## Locating a target density among crystals that contain silver

Which of the 13 crystals that contain silver reaches a density of 12.7 g/cm³, within 0.2 g/cm³? To answer this, EAM calculations in LAMMPS are run for one candidate at a time. Known in advance, the mean atomic mass of the candidates is shown below.

```json
[
  {"candidate": "Ag3Au2 (R-3m)", "mean atomic mass (u)": 144},
  {"candidate": "Ag3Pd (P-6m2)", "mean atomic mass (u)": 108},
  {"candidate": "Co2CuAg (P3m1)", "mean atomic mass (u)": 72},
  {"candidate": "Ag7Au (Pmm2)", "mean atomic mass (u)": 119},
  {"candidate": "Ag6Au (R-3)", "mean atomic mass (u)": 121},
  {"candidate": "CoAg (R-3m)", "mean atomic mass (u)": 83},
  {"candidate": "Ag3Au (P6_3/mmc)", "mean atomic mass (u)": 130},
  {"candidate": "AlCu2Ag (F-43m)", "mean atomic mass (u)": 65},
  {"candidate": "Ag3Au (C2/m)", "mean atomic mass (u)": 130},
  {"candidate": "AgAu4 (Immm)", "mean atomic mass (u)": 179},
  {"candidate": "AgMo3 (Fm-3m)", "mean atomic mass (u)": 99},
  {"candidate": "Ag3Pt (Pmmm)", "mean atomic mass (u)": 130},
  {"candidate": "AlCoAgPt (F-43m)", "mean atomic mass (u)": 97}
]
```

In earlier results for crystals that contain silver, the density is mostly higher where the mean atomic mass is higher. This is used to choose the next candidate.

First in line is Ag7Au, whose density is 11.6 g/cm³.

This is too low, so a crystal with a higher mean atomic mass is next: Ag3Au (P6_3/mmc), with 130 u. It gives 12.8 g/cm³.

That value lies close enough to 12.7 g/cm³, and this crystal ends the search after two runs.